Calculations with PBE in FLEUR MaX-R8.1 are used to find which of 9 crystals that contain zirconium has a Fermi velocity of 3.813 ×10⁵ m/s. Candidates are taken one by one, and a deviation of up to 0.200 ×10⁵ m/s is accepted. The structures come from an earlier relaxation with r2SCAN. The table below gives the mean atomic mass of each candidate, known in advance.

```
candidate   structure  mean atomic mass (u)
ZrTaC2         P4/mmm                 74.05
ZrWC2            Pmm2                 74.77
ZrTiN2           R-3m                 41.78
ZrSi             Cmmm                 59.65
ZrTaB2         P4/mmm                 73.45
Zr3Cu      Cu3Au type                 84.30
ZrWGe2          P-6m2                105.08
ZrNi             Cmcm                 74.96
ZrSe2        fluorite                 83.06
```

In crystals that contain zirconium, as earlier results show, the Fermi velocity mostly falls as the mean atomic mass rises: a higher mean atomic mass goes with a lower Fermi velocity. This guides the search.

The first candidate is ZrSi. Its Fermi velocity comes out as 4.353 ×10⁵ m/s. Since the value is too high, ZrTaB2 is chosen next for its higher mean atomic mass, 73.45 u. It gives 7.570 ×10⁵ m/s. For ZrTaB2 the value went the wrong way, contrary to the rule of thumb. The mean atomic mass alone does not decide the outcome, and the search continues. Since the value is too high, ZrWGe2 is chosen next for its higher mean atomic mass, 105.08 u. It gives 3.725 ×10⁵ m/s. This crystal is the one that was looked for, and the search ends after three runs.